Searching crystals of space group I4/mcm for a chosen density

We search 11 crystals of space group I4/mcm for a density of 2.1 g/cm³, within 0.2 g/cm³. Candidates are calculated one by one with PBE in the unnamed code. We already have the mean atomic mass for all candidates. The table lists it.

```
candidate  mean atomic mass (u)
RbAl2                      46.5
K2H                        26.4
GeBiH3                     56.9
Mg2S                       26.9
NaSb2                      88.8
Si2C                       22.7
Sr2Be                      61.4
P                          31.0
TeS2                       63.9
Al2Cu                      39.2
EuTe2                     135.7
```

Earlier results for crystals of space group I4/mcm link the two properties: a higher mean atomic mass usually means a higher density. We use this to choose.

First comes K2H, with a result of 1.3 g/cm³.

This lies below the target. We move to a higher mean atomic mass and pick Al2Cu (39.2 u). It gives 4.4 g/cm³.

With a straight line through the last two results, we expect the target near a mean atomic mass of 29.7 u. We take P (31.0 u) and get 2.5 g/cm³.

The last two results, joined by a straight line, point to a mean atomic mass of about 29.3 u. Nearest among the remaining crystals is Mg2S, with 26.9 u. Its result is 2.2 g/cm³.

The target was 2.1 g/cm³, and this crystal meets it. We stop after four runs.